Screening crystals of space group P-43m by maximum zone-centre phonon frequency without LO shift

Among 10 crystals of space group P-43m, which one reaches a maximum zone-centre phonon frequency without LO shift of 424.3 cm⁻¹, within 20.0 cm⁻¹? Calculations with LDA in VASP 6.6.1 go through them one at a time.

Each candidate's mean atomic mass is already available. Here they are.

| candidate | mean atomic mass (u) |
|---|---|
| Si4GeC3 | 27.6 |
| AlGa3P4 | 45.0 |
| Hg4Te3Se | 158.0 |
| Al4PN3 | 22.6 |
| Na2Ca3Te4 | 75.2 |
| Zn4Te3Se | 90.4 |
| TaSi3Ge4 | 69.5 |
| Nb4GeC3 | 60.0 |
| Cd4Te3Se | 113.9 |
| Na2Zn3Te4 | 83.6 |

For crystals of space group P-43m, earlier data suggest the mean atomic mass and the maximum zone-centre phonon frequency without LO shift mostly move in opposite directions: a higher mean atomic mass usually means a lower maximum zone-centre phonon frequency without LO shift. This steers the search.

1. For the first candidate, Zn4Te3Se, the calculated maximum zone-centre phonon frequency without LO shift is 198.9 cm⁻¹.
2. The result is below the target. Moving to a lower mean atomic mass, we try AlGa3P4 (45.0 u), which gives 436.9 cm⁻¹.

This is the crystal we were looking for, found after two runs.